# Finding the strain along [110] under uniaxial stress that gives KNiF3 (cubic perovskite) a target uniaxial stress

Which strain along [110] under uniaxial stress brings the uniaxial stress of KNiF3 (cubic perovskite) to −1.91 GPa, within 0.20 GPa? The answer is sought with PBE in Quantum ESPRESSO 7.5. Calculations are available only at the following settings: -2.4, -1.2, +1.2 and +2.4 %.

A first calculation at −2.4 % yields −2.44 GPa.

The value so far is too low. Since more stretching needs more tensile stress, the next run moves to −1.2 %, which gives −1.19 GPa.

The search ends without a match. Settings −2.4 % and −1.2 % are neighbours, and their results enclose the target of −1.91 GPa, yet both miss the tolerance. Closest is −2.4 % at −2.44 GPa. Linear interpolation places the target near −1.9 %.